The question is at what pressure the lattice parameter b of ZrTi2Si2Ge (Cmmm) reaches 4.310 Å, to within 0.020 Å. It is answered by calculations with PET-OMat-S in UPET. For reference, the available settings are 0, 5, 10 and 15 GPa, and no others.

The first run, at 15 GPa, gives 4.272 Å. Because pressure usually shortens the lattice parameters, and the current value is too low, 5 GPa is the setting to try next. It gives 4.481 Å. The target lies between the results at 5 GPa and 15 GPa, so the next run is at 10 GPa, between the two. It gives 4.370 Å. Closing this one unmatched. 15 GPa is the closest result (4.272 Å), but like its neighbour it sits outside the tolerance. Since 4.310 Å lies between the results for 10 GPa and 15 GPa, a straight-line estimate puts it at about 13.1 GPa.